At which biaxial strain in the (001) plane the minimum direct gap of BN (zinc blende) reaches 9.935 eV, within 0.005 eV, is determined below by a series of GFN1-xTB calculations in tblite. The available runs are restricted to the settings -4.5, -3, -1.5 and 0 %.

The search starts at 0 %, where the result is 9.876 eV. Because the initial run was made at the extreme setting and its value was too low, the search could continue in one direction only. At -3 % the value is 9.936 eV. This lies within the tolerance, and the search is complete after two runs. Interpolation between the runs places exactly 9.935 eV at about -2.95 %.